Goal: a maximum zone-centre phonon frequency without LO shift of 424 cm⁻¹ for Bi2SeO2 (I4/mmm), within 1 cm⁻¹, by varying the pressure. All runs use MACE-MPA-0 in MACE. Runs are possible only at 0, 1.5, 3 and 4.5 GPa.

At 0 GPa, the first calculation gives 417 cm⁻¹. The value from the first run, made at an end of the range, is too low. The settings left all lie on one side. The next run uses 1.5 GPa and yields 424 cm⁻¹. That is close enough to 424 cm⁻¹, and no further runs are made.